Tuning the biaxial strain in the (0001) plane to reach a chosen strain normal to the plane in BaCa2F6 (P-3m1)

Take BaCa2F6 (P-3m1). We change its biaxial strain in the (0001) plane until the strain normal to the plane is 1.6 %, within 0.2 %. The calculations are PET-OMAD-S+D3(BJ), done in UPET. There are runs at -1.6, -0.8, +0.8 and +1.6 %. Those are the only settings we can use.

Start with +0.8 %. The value comes out at −0.8 %.

The value came out too low. What we know is that a crystal that is stretched in a plane usually gets thinner across it. So −1.6 % is the sensible next step. It gives 1.6 %.

That is close enough to the target. The search took two runs.